Screening crystals that contain indium by minimum direct gap

Which of 10 crystals that contain indium has a minimum direct gap of 3.2 eV, within 0.1 eV? The minimum direct gap is calculated with HSE06@PBE in GPAW 26.7.0 for one candidate at a time. Structural relaxation preceded these calculations and was done with PBEsol. Already known for each candidate is the mean atomic mass, given in the following table.

| candidate | mean atomic mass (u) |
|---|---|
| AlIn2AsP2 (I-4m2) | 65.6 |
| Al2InP3 (Imm2) | 43.6 |
| In2O3 (R3m) | 55.5 |
| LiInO2 (P4_12_12) | 38.4 |
| AlInAsP (Cc) | 61.9 |
| Ga5InAs6 (Cm) | 76.1 |
| Zn2AlGa2InO8 (Pm) | 38.6 |
| Ga2InBN4 (Pm) | 40.1 |
| CsRbInAgCl6 (F-43m) | 65.4 |
| Al2GaIn3N6 (P31m) | 46.0 |

For crystals that contain indium, earlier results indicate that the minimum direct gap is mostly smaller where the mean atomic mass is higher. The search uses this as a guide.

For CsRbInAgCl6, the first candidate, the result is 2.2 eV. That is too low, so a crystal with a lower mean atomic mass comes next: Al2GaIn3N6, whose mean atomic mass is 46.0 u. It gives 1.9 eV. With Al2GaIn3N6, the result moved further from the target, against the guide, so the mean atomic mass alone does not settle the matter. The search goes on. Next, because the value is too low, comes LiInO2, whose mean atomic mass of 38.4 u is lower. Its result is 3.2 eV. The crystal thus meets the target within the tolerance, and the search ended.